# The mean nearest-neighbour distance of AlCuTe2 (P3m1) as a function of the pressure

We seek the pressure at which AlCuTe2 (P3m1) has a mean nearest-neighbour distance of 2.504 Å. A deviation of 0.004 Å is accepted. The mean nearest-neighbour distance is calculated with MACE-MPA-0, using MACE 0.3.16. Runs are possible at 0, 2, 4 and 6 GPa, and at no other setting.

A first calculation at 0 GPa yields 2.592 Å.

The current value is too high. We recall that pressure usually brings the atoms closer together. This points to 2 GPa as the next setting, and the calculation gives 2.556 Å.

A linear estimate from the last two results points to about 4.9 GPa. We take the closest setting, 4 GPa, and obtain 2.528 Å.

A straight line through the two latest results suggests about 5.7 GPa. Since 6 GPa is the nearest setting, we run there. It gives 2.505 Å.

The result is close enough to 2.504 Å. The search is complete after four runs.